**Tuning the lattice parameter a of Al3Ga2P5 (I-4m2) by pressure**

The lattice parameter a of Al3Ga2P5 (I-4m2) is to reach 3.8145 Å, within 0.0040 Å, by choice of the pressure. Runs use PBE in Quantum ESPRESSO 7.5. No settings other than 0, 1.5, 3, 4.5 and 6 GPa are available for runs.

At 0 GPa the result is 3.8973 Å. So far the result is too high, and because pressure usually shortens the lattice parameters, the search moves to 3 GPa: 3.8527 Å. Taking the last two runs as a straight line, the target falls at about 5.6 GPa. The closest setting available, 6 GPa, yields 3.8141 Å. With 3.8141 Å, the run at 6 GPa meets the target after three runs.